Here it is shown how the biaxial strain in the (0001) plane can be found at which the band gap of ZnS (P6_3mc) equals 2.102 eV to within 0.004 eV. Each run is a calculation with LDA in CP2K. For this question, the settings at which runs can be carried out are -0.8, 0, +0.8 and +1.6 %, and no others.

The search is started at 0 %, where 2.094 eV is obtained. Since the value is too low and the right direction is not yet known, a second run is made at +0.8 %. This gives 2.059 eV. Since the last step went the wrong way, a setting on the other side is tried next: -0.8 %. This gives 2.104 eV. The difference from the target, 2.102 eV, is now within the tolerance, so the search can be ended. For exactly 2.102 eV, a setting of about -0.640 % would be needed, if the runs are interpolated.